**Search over strain along [11-20] under uniaxial stress for a prescribed density of TaS2 (CdI2 type)**

At which strain along [11-20] under uniaxial stress does the density of TaS2 (CdI2 type) come to 7.025 g/cm³ within 0.009 g/cm³? This was determined from a series of rev-vdW-DF2 calculations performed with VASP. Runs are available at -2, -1, 0, +1 and +2 % and at no other settings.

At 0 %, the calculated value is 7.107 g/cm³. The current value is too high. As stretching a crystal usually lowers its density, the appropriate next setting is +2 %, and this yields 7.024 g/cm³. This lies within the tolerance, and the search ends here. Exactly 7.025 g/cm³ would be expected near +1.98 %, as estimated by interpolation between the runs.